We search 11 crystals with the zinc-blende structure for an elastic constant C12 of 58.77 GPa, allowing 2.00 GPa. The candidates are calculated one after another with PET-MAD-S 1.6, using UPET 0.3.1. The volume per atom of the candidates, from earlier calculations, is as follows.

```
candidate  volume per atom (Å³)
GaSb                      28.91
CuSe                      20.04
GaP                       20.22
ZnS                       19.58
HgTe                      35.60
BeSe                      17.21
AlP                       20.52
GaBi                      32.11
MoC                       12.82
HgS                       26.15
CdS                       25.37
```

The choice is guided by earlier results for crystals with the zinc-blende structure, in which a larger volume per atom mostly comes with a lower elastic constant C12.

1. Our first choice is GaBi, and its elastic constant C12 is 32.35 GPa.
2. Too low. A smaller volume per atom should help, so the next candidate is HgS, with a volume per atom of 26.15 Å³. It gives 50.05 GPa.
3. From a straight line through the two latest results, we expect the target near a volume per atom of 23.21 Å³. The nearest remaining candidate is CdS, with 25.37 Å³, which gives 55.68 GPa.
4. Since the value is too low, we choose AlP, whose volume per atom is smaller, at 20.52 Å³. Its result is 58.39 GPa.

The search is therefore complete after four runs, and this crystal is the answer.